Target: density of 6.608 g/cm³ for LuPO4 (I4_1/amd), within 0.030 g/cm³. Setting to vary: pressure. Calculations with PET-OMAD-S in UPET. The available settings are 0, 3, 6 and 12 GPa. Nothing in between can be run.

First run at 0 GPa: 6.379 g/cm³. So far the value is too low. We know that pressure raises the density. That points to 3 GPa, which gives 6.605 g/cm³. This is within the tolerance of the target. The search ends.